## Which of the sheets that contain zirconium has the wanted band gap

Which of 10 sheets that contain zirconium reaches a band gap of 0.32 eV, within 0.03 eV? LDA calculations in VASP 6.6.1 test one candidate at a time. Each candidate's mean nearest-neighbour distance, taken from earlier calculations:

| candidate | form | mean nearest-neighbour distance (Å) |
|---|---|---|
| ZrSeS | 4 layers | 2.576 |
| ZrHfSeS2O3 | single layer | 2.001 |
| ZrHfSeO5 | single layer | 1.918 |
| ZrPtTeSe3 | single layer | 2.559 |
| Zr2PtSnS8 | single layer | 2.444 |
| Zr2HfSe6 | single layer | 2.641 |
| ZrSnTeSe2S | single layer | 2.630 |
| Zr2PtSe6 | single layer | 2.562 |
| ZrSnSe3S | single layer | 2.587 |
| ZrHf2Se3S3 | single layer | 2.552 |

Since a larger mean nearest-neighbour distance has mostly meant a smaller band gap for sheets that contain zirconium in earlier results, the next candidate is picked by its mean nearest-neighbour distance.

The search starts with Zr2PtSe6, which gives 0.54 eV.

The result is too high. Next comes Zr2HfSe6, whose mean nearest-neighbour distance is larger (2.641 Å). It gives 0.27 eV.

From the last two results, a straight line points to a mean nearest-neighbour distance near 2.626 Å. ZrSnTeSe2S is nearest among those left, with 2.630 Å, and gives 0.00 eV.

The result for ZrSnTeSe2S moved away from the target, against the rule of thumb, so mean nearest-neighbour distance is not all that counts. The search goes on. Since the result falls short of the target, the next candidate is chosen with a smaller mean nearest-neighbour distance. This is ZrSeS, with a mean nearest-neighbour distance of 2.576 Å, and its calculation yields 0.31 eV.

With this result the search has found its crystal, after four runs.